Using PBE in the unnamed code, we look for the biaxial strain in the plane normal to [001] that brings the pressure of PbSe (rock salt) to -2.0 GPa, within 0.1 GPa. The set of allowed settings is limited to -0.5, +0.5, +2 and +3 %.

At +2 %, the first run gives a value of -1.5 GPa. At this point the value is too high. It is known that stretching a crystal lowers the pressure in it, so the search moves to +3 %. The result there is -2.0 GPa. Since this is close enough to -2.0 GPa, the search is complete.